The question here is at which pressure the mean nearest-neighbour distance of W4Si7Ge (Amm2) reaches 2.598 Å, within 0.001 Å. I answered it with PBEsol calculations in the unnamed code. I could run the calculations only at the following settings: 0, 2, 4 and 8 GPa.

The starting point was 8 GPa, where the value came out as 2.575 Å. The last result was too low, and because pressure usually brings the atoms closer together, the following run used 2 GPa. It returned 2.592 Å. From a straight line through the previous two runs, I estimated about -0.1 GPa. The nearest setting available was 0 GPa, where the value came out as 2.598 Å. This is within the tolerance, so the search ended there after three runs.